The minimum direct gap of 11 crystals of space group R-3c that contain oxygen is calculated one candidate after another with mBJ in VASP 6.6.1, until one is within 0.20 eV of 7.85 eV. The calculations used crystal structures relaxed with PBE. Each candidate is listed below with its known mean atomic mass.

```json
[
  {"candidate": "AlBO3", "mean atomic mass (u)": 17},
  {"candidate": "GaBO3", "mean atomic mass (u)": 26},
  {"candidate": "LiTaO3", "mean atomic mass (u)": 47},
  {"candidate": "K3CO3F", "mean atomic mass (u)": 25},
  {"candidate": "AlInO3", "mean atomic mass (u)": 38},
  {"candidate": "In2O3", "mean atomic mass (u)": 56},
  {"candidate": "InBO3", "mean atomic mass (u)": 35},
  {"candidate": "YAlO3", "mean atomic mass (u)": 33},
  {"candidate": "Ag3BO3", "mean atomic mass (u)": 55},
  {"candidate": "LuAlO3", "mean atomic mass (u)": 50},
  {"candidate": "Y2O3", "mean atomic mass (u)": 45}
]
```

Earlier results for crystals of space group R-3c that contain oxygen show that those with a higher mean atomic mass mostly have a smaller minimum direct gap. This was used to guide the choice.

The first calculation is for LuAlO3 and gives 7.03 eV. The value is under the target. Next is Y2O3, whose mean atomic mass is lower, at 45 u. The result is 6.16 eV. For Y2O3, the result moved away from the target despite the rule of thumb. This indicates that mean atomic mass alone is not decisive. Since the value is too low, the next candidate should have a lower mean atomic mass. YAlO3 (33 u) is chosen and gives 6.15 eV. Contrary to the rule of thumb, YAlO3 gives a value further from the target, so mean atomic mass is not the only factor. Since the value is too low, the next candidate should have a lower mean atomic mass. K3CO3F (25 u) is chosen and gives 7.69 eV. Since the result agrees with 7.85 eV, this crystal is the one that was looked for.